Finding the biaxial strain in the (0001) plane at which AgSbTeSe (P3m1) reaches the wanted in-plane stress

At what biaxial strain in the (0001) plane does AgSbTeSe (P3m1) reach an in-plane stress of -1.580 GPa, to within 0.100 GPa? I run PBE calculations in VASP to answer that. Keep in mind that the setup allows -2, -1, +1 and +2 % and nothing else.

I start at +1 % and get 0.725 GPa. The value so far is too high. Since more stretching needs more tensile stress, I move to -2 %, which gives -1.589 GPa. This lies within the tolerance, so I stop the search. Interpolating between the results, I estimate exactly -1.580 GPa at about -1.99 %.